# Search over pressure for a target lattice parameter c in In2Ge2O7 (C2/m)

The search described below seeks the pressure at which In2Ge2O7 (C2/m) has a lattice parameter c of 4.8845 Å, within 0.0050 Å, with every run done with revPBE+D3(BJ) in CP2K. Runs are available at 0, 2.5, 5, 7.5 and 10 GPa and at no other settings, which means the setting in question can only be one of these.

The search begins at 2.5 GPa, where the result is 4.9356 Å. It is known that pressure usually shortens the lattice parameters. With the current value too high, this pointed the search toward 7.5 GPa, and the run there gave 4.8864 Å. This lies within the tolerance, so the search ends here after two runs.